Task: among 11 films that contain selenium, find one with an ionisation energy of 5.934 eV, within 0.060 eV. The ionisation energy is calculated one candidate at a time with r2SCAN+rVV10 in VASP 6.6.1. Geometries were taken from PBEsol relaxations done before these calculations.

The band gap of every candidate is known from earlier calculations and listed below.

<table>
<tr><th>candidate</th><th>crystal structure</th><th>film</th><th>band gap (eV)</th></tr>
<tr><td>Ge2SnSe2S(11-20)</td><td>P3m1</td><td>4.0 Å</td><td>1.294</td></tr>
<tr><td>GaAgSeS(010)</td><td>Cc</td><td>8.2 Å</td><td>1.835</td></tr>
<tr><td>TaSeN(001)</td><td>P2_1/c</td><td>11.2 Å</td><td>0.295</td></tr>
<tr><td>Bi2Se3(100)</td><td>Pnma</td><td>11.7 Å</td><td>1.233</td></tr>
<tr><td>Li2Ga2SeS3(11-20)</td><td>–</td><td>8 Å, Se at the surface</td><td>2.400</td></tr>
<tr><td>Sb4Te3Se3(110)</td><td>P-1</td><td>14.0 Å</td><td>0.483</td></tr>
<tr><td>CdPbTeSe(11-20)</td><td>R3m</td><td>8.5 Å</td><td>1.147</td></tr>
<tr><td>Cd2SeS(110)</td><td>P4/mmm</td><td>5.5 Å</td><td>1.083</td></tr>
<tr><td>Ge3TeSeS(010)</td><td>Cm</td><td>7.9 Å</td><td>0.898</td></tr>
<tr><td>PbSe(001)</td><td>rock salt</td><td>9.2 Å</td><td>0.955</td></tr>
<tr><td>Sn4PbSe5(110)</td><td>I4/mmm</td><td>6.0 Å</td><td>0.825</td></tr>
</table>

The choice rests on earlier results for films that contain selenium. There, the ionisation energy is mostly higher where the band gap is larger.

To begin, CdPbTeSe(11-20) was calculated. It gives 4.992 eV. The last result is below the target, so the search moves to a larger band gap. GaAgSeS(010), with 1.835 eV, gives 5.925 eV. This is the crystal that was looked for.